Finding the thickness of a film with (001) faces that gives SnO2 (Pbcn) a chosen mean nearest-neighbour distance

For SnO2 (Pbcn), what thickness of a film with (001) faces gives a mean nearest-neighbour distance of 2.024 Å within 0.001 Å? Calculations with r2SCAN, done in VASP, will tell us. Runs were not possible at arbitrary settings. We could use 5.3, 7.9, 10.5 and 13.1 Å and no others.

To start, we try 5.3 Å, which gives 2.002 Å.

With the starting setting at one extreme and its result too low, the remaining options all lay in one direction. Following that direction, 7.9 Å was run next and gave 2.018 Å.

We moved in the right direction but stopped short of the target. Going on to 10.5 Å gives 2.021 Å.

That was a step the right way, yet too small. The next run is further on, at 13.1 Å, and it yields 2.024 Å.

The value is within the tolerance, which completes the search after four runs.